Calculations with MACE-MPA-0+D3(BJ) in MACE 0.3.16 were made, one candidate at a time, to find which of 13 crystals that contain nitrogen reached a shear modulus of 109.9 GPa, within 4.0 GPa.

Values of the volume per atom for all candidates came from earlier calculations and are shown below.

```
candidate   structure  volume per atom (Å³)
ZrHfSN2            Cm                  13.9
Zr3Si3N8          P-6                  13.1
Sc3Al4GaN8         Cm                  11.9
B2PN            P-6m2                  11.6
AlGa3InN5        P2/m                   9.9
Al2GaInN4       P-4m2                  11.8
ScAl5N6           R32                  10.2
LuAl2CNO         R-3m                  11.6
Ge3Sn3N8         Imm2                  11.6
Sc3GaIn2N6       C2/m                  11.5
KTiCuN2         P-4m2                  15.6
Zn2BrN           Pnma                  18.1
Ta3NbN4O4          Cm                  13.7
```

Among crystals that contain nitrogen, earlier results had shown that a larger volume per atom was mostly accompanied by a lower shear modulus. I used this to choose the next candidate. For the first candidate, ZrHfSN2, the calculation gave a shear modulus of 59.5 GPa. Since the result was too low, the next candidate was chosen with a smaller volume per atom. This was B2PN (11.6 Å³), which gave 49.9 GPa. The result for B2PN moved away from the target, against the rule of thumb, which showed that the volume per atom was not all that mattered. The search was continued. To bring the value up, the search moved to a smaller volume per atom: AlGa3InN5, with 9.9 Å³, gave 116.3 GPa. A straight line through the last two results gave about 10.1 Å³ for the volume per atom at the target. The candidate left closest to this was ScAl5N6, at 10.2 Å³, and it gave 107.1 GPa. This crystal met the target within the tolerance, which concluded the search after four runs.